Using UPET with PET-OMat-S, candidates from 11 crystals of space group P-6m2 are calculated one by one until one has a maximum zone-centre phonon frequency without LO shift of 203.8 cm⁻¹ within 20.0 cm⁻¹.

Earlier calculations give the bulk modulus of each candidate:

| candidate | bulk modulus (GPa) |
|---|---|
| Mn4AlInC2 | 154.4 |
| NbWB4 | 289.6 |
| YNbSN2 | 151.8 |
| CoCuAg2 | 117.8 |
| Ti4AlCoN2 | 163.8 |
| Ba2AgAuP2 | 55.5 |
| Mn2CoRhGe2 | 135.0 |
| Ti2BrN | 122.2 |
| Ti2NbSiC2 | 196.1 |
| InCu9Sn2 | 85.6 |
| TiMoSi2 | 159.5 |

The choice is guided by earlier results for crystals of space group P-6m2: where the bulk modulus is higher, the maximum zone-centre phonon frequency without LO shift is mostly higher too.

Starting with Ti2BrN gives 426.2 cm⁻¹. With the value too high, Ba2AgAuP2 is tried next for its lower bulk modulus of 55.5 GPa. Result: 202.8 cm⁻¹. This crystal is the one sought, matching 203.8 cm⁻¹. The search ends after two runs.